Biaxial strain in the (010) plane needed for a given volume per atom in W2MoSi6 (C222)

Goal: find the biaxial strain in the (010) plane at which the volume per atom of W2MoSi6 (C222) reaches 13.40 Å³, within 0.02 Å³. Calculations with PBEsol in VASP. Runs are possible only at -1, -0.5, 0, +0.5 and +1 %.

Run 1: 0 %, result 13.30 Å³. Current result: too low. Because stretching a crystal usually gives it more volume, +1 % is the setting to try next. The run gives 13.50 Å³. A straight line through the last two runs reaches the target near +0.50 %. Nearest available setting +0.5 % gives 13.40 Å³. That meets the target of 13.40 Å³ within tolerance. Search closed after three runs.